The aim is to find the pressure at which SrSnPb2 (P4/mmm) has a lattice parameter c of 4.856 Å, within 0.003 Å. Method: PBEsol in VASP 6.6.1. The available settings are 0, 0.5, 1 and 1.5 GPa, and no others can be run.

The search starts at 0 GPa, with a result of 4.902 Å. The value so far is too high. Since pressure usually shortens the lattice parameters, the next setting is 0.5 GPa. It gives 4.879 Å. A linear estimate from the last two runs puts the target near 1.00 GPa. The closest setting, 1 GPa, gives 4.857 Å. That result is close enough to 4.856 Å. The search stops after three runs.